Share of Se replaced by Te as a route to a target volume per atom in LiAlSe2 (I-42d)

At which share of Se replaced by Te does the volume per atom of LiAlSe2 (I-42d) reach 28.1 Å³, within 0.3 Å³? Calculations with HSE06 in the unnamed code answer this. Runs could be performed at 0, 25, 75 and 100 % and at no other settings.

To begin with, a run at 100 % gives 30.0 Å³. With the first run placed at the extreme end of the range and its result too high, the search could only move in one direction. 25 % was therefore tried next, giving 24.8 Å³. By a linear estimate from the last two runs, the target lies at about 73 %. At 75 %, the nearest setting available, the value is 28.1 Å³. Since this is within the tolerance of the target value, the search was complete after three runs.

All of the runs just described appear in the table below, arranged in the order they were performed.

| share replaced (%) | volume per atom (Å³) |
|---|---|
| 100 | 30.0 |
| 25 | 24.8 |
| 75 | 28.1 |